At which pressure does the minimum direct gap of FeSbO2F2 (C2/c) reach 0.470 eV, within 0.010 eV? Calculations with PBEsol in Quantum ESPRESSO 7.5 answer this. For this question the available settings are 0, 2, 4, 6 and 8 GPa. No other values can be computed.

The result of the first run, at 0 GPa, is 0.704 eV. The search began at the edge of the available settings, where the result came out too high. This leaves one direction open, and the run with 2 GPa gives 0.616 eV. A straight line through the last two runs reaches the target at about 5.3 GPa. The nearest available setting is 6 GPa, which gives 0.471 eV. This meets the target of 0.470 eV within the tolerance, and no further runs are needed.